## Finding the pressure at which Sb4N3F3 (C2/m) attains a target lattice parameter c

At what pressure does the lattice parameter c of Sb4N3F3 (C2/m) come to 9.39 Å, within 0.02 Å? Calculations with PET-MAD-S 1.6 in UPET provide the answer. I could run the calculations only at the following settings: 0, 3, 6 and 12 GPa.

The starting point was 0 GPa, where the value came out as 9.50 Å. It is known that pressure usually shortens the lattice parameters. Because the current value was too high, this pointed to 6 GPa as the next setting, and the run there gave 9.27 Å.

A linear estimate from the last two results puts the target near 2.9 GPa. I used the closest available setting, 3 GPa, which gave 9.38 Å. The result meets the target of 9.39 Å within the tolerance, which ended the search after three runs.